We look for the thickness of a film with (010) faces that brings the minimum direct gap of MgSiN2 (Pna2_1) to 2.978 eV, with a tolerance of 0.010 eV. The calculations use PBE as implemented in Quantum ESPRESSO. Runs can be carried out at 6.5, 9.7, 13 and 16.2 Å but not in between or beyond these settings.

A first calculation at 9.7 Å yields 3.105 eV. The value is above the target. One run alone cannot tell us the direction, so we try 16.2 Å next and obtain 3.228 eV. The last step went the wrong way, so the next run is at 6.5 Å, on the other side. It gives 2.975 eV. This meets the tolerance, and the search ends here, having taken three runs in total.